The target is a minimum direct gap of 2.740 eV, with a tolerance of 0.080 eV, among 11 crystals of space group P4mm. Each candidate is calculated in turn with revPBE in GPAW. All structures were first relaxed with PBEsol, and these relaxed structures were used here. For each candidate, the table gives the mean atomic mass, which is known beforehand.

```
candidate,mean atomic mass (u)
HfPbO3,86.7
ZrTiPb2O6,64.9
CaZrO3,35.9
TaGaPb2N4,90.1
SrTi2PbO6,48.7
TiSnPb2O6,67.7
BaSrTi2O6,41.7
Sr2TaGaN4,60.2
Ca2TaGaN4,48.4
Ca2TiSnO6,34.3
Ba2TaGaN4,72.7
```

Within crystals of space group P4mm, earlier results point to a smaller minimum direct gap for those with a higher mean atomic mass, in most cases. This serves as a guide in the search.

1. Starting with SrTi2PbO6, the calculation gives 2.466 eV.
2. Too low. The search turns to BaSrTi2O6, whose mean atomic mass of 41.7 u is lower, and finds 2.319 eV.
3. The result for BaSrTi2O6 moved away from the target, against the rule of thumb, so mean atomic mass is not all that counts. The search goes on. Since the value is below the target, a candidate with a lower mean atomic mass is chosen: Ca2TiSnO6, at 34.3 u. Its result is 2.667 eV.

This is the crystal that was looked for, so the search ends here.